I looked for the biaxial strain in the (001) plane that brings the volume per atom of TiSi2C3 (I-4m2) to 11.582 Å³, within 0.020 Å³, using PET-OMat-S in UPET 0.3.1. We can only run at 0, +1, +2 and +3 %, which means the closest match among those is the best we can report.

First run: 0 %, giving 11.442 Å³. The current value is too low, and stretching a crystal usually gives it more volume. That makes +2 % the sensible next step. It gave 11.707 Å³. Going by a straight line through the previous two points, the target should be near +1.1 %. At +1 %, the nearest setting on offer, the result is 11.577 Å³. That's within the tolerance, so the search is done.